## Finding a target formation energy among crystals of space group Cmcm

The question is which of 16 crystals of space group Cmcm has a formation energy of -2.93 eV/atom, within 0.10 eV/atom. We calculate the formation energy one candidate at a time with PBEsol in Quantum ESPRESSO.

Earlier calculations give the following volume per atom for each candidate.

```
candidate  volume per atom (Å³)
LaAu                      26.61
NaHg                      24.64
Au2SiP2                   19.14
SrZrO3                    13.71
Ca2AuP                    25.48
ScVO4                     12.90
K2PbO3                    18.55
TiFeO3                     9.50
Al2SiO5                    9.32
CsAu2Br3                  31.91
TaVO5                     15.86
CaTi2PbO6                 11.59
Ca3VN3                    15.49
CaMoO3                    11.01
CsAg2Cl3                  29.59
Y3TaO7                    12.96
```

For crystals of space group Cmcm, earlier results point to a trend: the volume per atom and the formation energy mostly rise together. So a larger volume per atom suggests a higher formation energy, and we pick accordingly. The first candidate is TiFeO3, and its formation energy comes out at -2.17 eV/atom. Above target, so on to Al2SiO5, where the volume per atom is smaller (9.32 Å³). It gives -2.95 eV/atom. The search is done, since this crystal is the match. Total: two runs.